Control of the mean nearest-neighbour distance of Mg2SeS (P-4m2) by strain along [100] under uniaxial stress

PBEsol+D3(BJ) calculations with GPAW 26.7.0 locate the strain along [100] under uniaxial stress giving Mg2SeS (P-4m2) a mean nearest-neighbour distance of 2.456 Å (tolerance 0.001 Å). The accessible settings are restricted to -3, -2, -1 and 0 %.

We begin at 0 % and obtain 2.461 Å. With the value too high, the next step follows from physics: stretching a crystal usually moves its atoms apart. Hence -1 %, giving 2.459 Å. The step went the right way but not far enough, so -3 % follows. It gives 2.453 Å. Linear estimation puts the target at about -2.0 %. The nearest setting available is -2 %, giving 2.456 Å. This is within tolerance of the target, and no further runs are needed.